Candidates are taken from 13 crystals of space group P4/mmm that contain tungsten and calculated one by one with VASP at the PBEsol level, until one has a mean nearest-neighbour distance within 0.0100 Å of 2.6797 Å.

Known values of mean atomic mass for all candidates:

| candidate | mean atomic mass (u) |
|---|---|
| TiCo2W | 87 |
| TiWGe4 | 87 |
| Al5CuRuW | 60 |
| VWSi2Ge2 | 73 |
| TiWCN | 64 |
| AgIr2W | 169 |
| BaCaW2S6 | 74 |
| TiRu6W | 105 |
| TaW2Mo | 161 |
| K2ZrWSe6 | 83 |
| TiRh2W | 109 |
| CrWSe6 | 89 |
| PtIrW6 | 186 |

Earlier results for crystals of space group P4/mmm that contain tungsten show that those with a higher mean atomic mass mostly have a larger mean nearest-neighbour distance. This guides the choice of candidates.

For Al5CuRuW, the first candidate, the calculation gives 2.6164 Å.

Below target. A candidate with a higher mean atomic mass is taken: BaCaW2S6, mean atomic mass = 74 u, giving 2.5258 Å.

With BaCaW2S6, the search moved away from the target, showing that mean atomic mass is not all that counts. Since the value is below the target, TiRh2W is chosen for its higher mean atomic mass (109 u). Result: 2.7089 Å.

A straight line through the last two results puts the target at a mean atomic mass of about 103 u. Of the candidates left, TiRu6W comes nearest, at 105 u, and it gives 2.6864 Å.

The result matches 2.6797 Å, so this crystal is the one sought. The search ends after four runs.